To find out at which biaxial strain in the (001) plane the density of CsCl (rock salt) equals 3.49 g/cm³ within 0.01 g/cm³, a series of PBEsol+SOC runs was made in Quantum ESPRESSO 7.5. The available runs cover -2, -1, 0, +1 and +2 %, and nothing in between or beyond.

At +2 %, the first result is 3.31 g/cm³.

So far the result is too low. We know that stretching a crystal usually lowers its density, so the search moves to 0 %. That run gives 3.42 g/cm³.

The last two points, joined by a straight line, hit the target at about −1.3 %. At −1 %, the nearest setting on offer, the result is 3.48 g/cm³.

It is within the tolerance, so the search is done after three runs.